### A survey of crystals that contain copper in pursuit of a target formation energy

The task is to find, among 12 crystals that contain copper, one whose formation energy equals -2.4949 eV/atom to within 0.1000 eV/atom. Candidates are calculated one after another with MACE-MPA-0, using MACE.

The following table gives the mean nearest-neighbour distance for every candidate, taken from earlier calculations.

| candidate | mean nearest-neighbour distance (Å) |
|---|---|
| Al3CuP2Se2 (P-4m2) | 2.39 |
| LaYCu2O4 (P2/m) | 1.96 |
| NaCu4S2O2 (P3m1) | 2.08 |
| In2CuSn3 (P6_3/mmc) | 2.87 |
| Y2CuAgO4 (P-6m2) | 2.05 |
| Co9Cu (Amm2) | 2.48 |
| Cu5Ge2 (R-3m) | 2.48 |
| Zn2NiCu (P4/mmm) | 2.55 |
| Al4CoCu (I422) | 2.50 |
| CuPt (Cmmm) | 2.62 |
| Ni3Cu3Sn2 (Pmm2) | 2.60 |
| InCu2Au2Sn (I4mm) | 2.72 |

Previous results for crystals that contain copper reveal that the mean nearest-neighbour distance and the formation energy tend to rise together, those with a larger mean nearest-neighbour distance mostly having a higher formation energy. This helps to narrow the search.

The first candidate is Co9Cu, whose formation energy comes out as 0.0447 eV/atom.

Too high, then. Moving to a smaller mean nearest-neighbour distance leads to LaYCu2O4 (1.96 Å), for which the calculation returns -2.4809 eV/atom.

The result identifies this crystal as the one sought, which concludes the search.